Screening crystals of the CdI2 type for a given density

My goal was to find, among 12 crystals of the CdI2 type, one whose density comes to 2.15 g/cm³ within 0.50 g/cm³. I ran r2SCAN calculations in the unnamed code for one candidate at a time. For guidance I used the known mean atomic mass of each candidate, given in this table.

```
candidate,mean atomic mass (u)
BaSn2,124.9
PdTe2,120.5
BaGe2,94.2
Zr2N,65.5
Zr2S,71.5
LiAg2,74.2
Na2F,21.7
CuSn2,100.3
LiCu2,44.7
CaSi2,32.1
TaRe2,184.5
Ta2B,124.2
```

I chose with one rule in mind: for crystals of the CdI2 type, earlier results show the mean atomic mass and the density mostly rise together, so a higher mean atomic mass points to a higher density.

The first crystal I calculated was Zr2N, which gave 6.62 g/cm³. That was too high. I tried Na2F next, with a mean atomic mass of 21.7 u, which is lower, and found 1.86 g/cm³. That makes this the crystal I was after, matching 2.15 g/cm³ closely enough.